The question here is at which biaxial strain in the (001) plane the minimum direct gap of Ga2O3 (C2/m) reaches 1.71 eV, within 0.03 eV. We answer it with PBE calculations in Quantum ESPRESSO 7.5. You can choose from -2, -1, 0, +1 and +2 %. Other settings cannot be run.

At 0 %, the first calculation comes out at 2.03 eV.

This is too high. To find out which way the value moves, we make a second run at +2 % and get 1.72 eV.

The result falls within the tolerance, which completes the search.